**Tuning the pressure of BeTe (zinc blende) through the volume per atom**

Which volume per atom gives BeTe (zinc blende) a pressure of 3.0 GPa? We accept any result within 0.5 GPa. To find out, we run B3LYP calculations in VASP. Keep in mind that only a few settings are available. They are 19.979, 21.254, 21.679, 22.104 and 22.529 Å³.

At 21.254 Å³, the first calculation yields 6.2 GPa. The current value is too high. Here the physics helps, since a smaller volume means a higher pressure. The next setting is therefore 21.679 Å³. It gives 4.7 GPa. A straight line through the two latest points crosses the target at roughly 22.16 Å³. So we go to 22.104 Å³, the nearest setting. This gives 3.3 GPa. That is what we wanted. The target of 3.0 GPa is reached within the tolerance, and the search ends after three runs.